Using rVV10 in Quantum ESPRESSO, we search for the pressure that gives SiPbP2 (R3m) a mean nearest-neighbour distance of 2.3552 Å, within a tolerance of 0.0020 Å. Only the settings 0, 2, 4 and 8 GPa can actually be computed here.

A first run at 0 GPa comes out at 2.3747 Å.
We are too high at the moment. Recall that pressure usually brings the atoms closer together. Following that, we try 2 GPa next, which gives 2.3561 Å.
That is within the tolerance, so the search ends here after two runs.